**Searching crystals of two elements for a given effective electron mass**

One of 9 crystals of two elements is to be found whose effective electron mass is 0.07 mₑ, to within 0.01 mₑ. PBE+D3 calculations in GPAW treat one candidate at a time. Relaxation of the structures was done first, with PBEsol.

Earlier calculations give the band gap of each candidate:

```
candidate           band gap (eV)
BeTe (zinc blende)           3.01
BeS2 (Cccm)                  1.10
MgTe2 (Pa-3)                 1.04
SnO2 (I4_1/amd)              1.38
Sn3N4 (P31c)                 0.34
Si3N4 (P31c)                 4.71
Ge3N4 (P31c)                 2.24
CdS (wurtzite)               1.22
CdTe (wurtzite)              0.81
```

Earlier results for crystals of two elements show that those with a larger band gap mostly have a larger effective electron mass. This guides the choice.

The search starts with BeS2, which gives 0.28 mₑ.

Since the value is too high, the next candidate has a smaller band gap: CdTe, with 0.81 eV. Result: 0.07 mₑ.

This crystal meets the target 0.07 mₑ, and the search ends.